The question is simple: for which pressure does the volume per atom of Cd2SeS (P3m1) come to 26.91 Å³, within a margin of 0.04 Å³? Calculations with r2SCAN in VASP supply the answer. Any answer has to come from a short list, since runs are available at 0, 0.5, 1, 1.5 and 2 GPa and nowhere in between.

The opening run is made at 2 GPa and returns 26.27 Å³. At this point the value is too low. It is well established that pressure lowers the volume per atom, so 1 GPa is the sensible next step. It gives 26.70 Å³.

A linear estimate from the last two runs points to roughly 0.51 GPa, so the next run is at 0.5 GPa, the nearest available, giving 26.92 Å³. The result is within the tolerance, so the search finishes after three runs.